### Tuning the minimum direct gap of H2C4SN (P2_1/c) by pressure

Aim of this experiment: find the pressure that brings the minimum direct gap of H2C4SN (P2_1/c) to 3.53 eV (tolerance 0.02 eV). Method: HSE06+D3(BJ), as implemented in VASP. All structures come from a preceding relaxation carried out with r2SCAN+D3(BJ). In this protocol, the allowed settings are fixed to 0, 2, 4 and 6 GPa. Intermediate settings cannot be run.

Run 1 is made at 0 GPa. Result: 3.79 eV.

Because the opening run was made at an extreme setting and already gave a value that is too high, the search can only move in one direction. We continue with 2 GPa, which yields 3.63 eV.

A straight line through the two latest points gives about 3.2 GPa. We run the nearest available setting, 4 GPa, and get 3.53 eV.

This lies within the tolerance around the target of 3.53 eV, so the search ends after three runs.